The task is to locate the pressure for which the volume per atom of Ti3Co3SiGe2 (P-6) equals 12.60 Å³, with a tolerance of 0.03 Å³. All runs use PBEsol in GPAW. Because the runs were restricted to 0, 4, 8 and 12 GPa, intermediate settings are not considered here.

The first run, at 0 GPa, gives 13.09 Å³. As the result is too high and pressure lowers the volume per atom, the search moves to 8 GPa. That run gives 12.61 Å³. Since the target of 12.60 Å³ is met within the tolerance, the search stops here.